We determine the biaxial strain in the (0001) plane for which the in-plane stress of GaAs (wurtzite) equals −3.484 GPa within 0.300 GPa, and we do so by running GFN1-xTB calculations in tblite. For this question, the available settings are -2.4, -1.2, +1.2 and +2.4 %, and we cannot compute any values in between.

At +1.2 %, our first run yields 1.417 GPa. The current value is too high, and more stretching needs more tensile stress. The next setting is therefore −1.2 %. It returns −1.538 GPa. A straight line through the last two runs reaches the target at about −2.8 %. The nearest available setting is −2.4 %, which gives −3.316 GPa. The search stops here, with three runs in total, because this value matches −3.484 GPa closely enough.